**Determination of the biaxial strain in the (0001) plane at which Al2O3 (R-3c) attains a target density**

It was to be determined at which biaxial strain in the (0001) plane the density of Al2O3 (R-3c) comes to 4.07 g/cm³ within 0.01 g/cm³. Calculations were performed with VASP 6.6.1 at the rSCAN level. Runs are available at -2.25, -1.5, -0.75 and 0 % only.

The search was started at 0 %. The result was 4.01 g/cm³. A value that is too low has been obtained up to this point. Since stretching a crystal usually lowers its density, the setting −0.75 % is selected next, and the result is 4.06 g/cm³. The tolerance is met, and the search is concluded with two runs in total.